The band gap of SnF4 (I4/mmm) depends on the biaxial strain in the (001) plane. Target: 4.325 eV, tolerance 0.004 eV. Each run is an r2SCAN+D3(BJ) calculation in GPAW 26.7.0. The run grid is fixed at -1.6, -0.8, 0, +0.8 and +1.6 %. Points between these settings cannot be run.

Run 1 at +0.8 % gives 4.305 eV.

That is too low. One run does not show which way to go, so a second run is made at +1.6 %. It gives 4.287 eV.

The last two points, joined by a straight line, hit the target near -0.09 %. Next run: 0 %. Result: 4.327 eV.

The result is close enough to 4.325 eV. The search ends here, after three runs.